**Reaching a target Fermi velocity in AlNi (CsCl type) by adjusting the shear strain between [001] and [110]**

This section asks what shear strain between [001] and [110] brings the Fermi velocity of AlNi (CsCl type) to 7.27 ×10⁵ m/s. A tolerance of 0.02 ×10⁵ m/s applies, and the calculations use r2SCAN+rVV10 in VASP. No settings other than 0, +2.25, +4.5 and +6.75 % can be run.

The initial run is made at 0 % and gives 7.18 ×10⁵ m/s. The opening run, at an outermost setting, returned a value below the target. All remaining candidates lie on one side of it. The search continues with +2.25 %, which gives 7.20 ×10⁵ m/s. The direction was correct, but the step was too short. The search continues at +4.5 %, which yields 7.24 ×10⁵ m/s. A linear estimate from the last two results points to about +6.2 %. The closest setting that can be used is +6.75 %. It yields 7.32 ×10⁵ m/s. The settings +4.5 % and +6.75 % are neighbours, and their results enclose the target of 7.27 ×10⁵ m/s. Both fall outside the tolerance. Of the two, +4.5 % is closer, with 7.24 ×10⁵ m/s. The target would be reached at about +5.3 % on a straight line between them.